Which biaxial strain in the (010) plane brings the in-plane stress of AlGaIn6S8 (Amm2) to −0.8 GPa, give or take 0.1 GPa? Runs with r2SCAN in VASP 6.6.1 settle it. The available runs cover -2.4, -1.2, +1.2 and +2.4 % and nothing in between.

A first run at +1.2 % returns 0.7 GPa. So far the result is too high, and more stretching needs more tensile stress. That points the search toward −2.4 %, where the value becomes −1.5 GPa. A linear estimate from the last two results points to about −1.3 %. We run the nearest available setting, −1.2 %, and get −0.8 GPa. With the target reached within the tolerance, no further runs are needed. In total the search took three runs.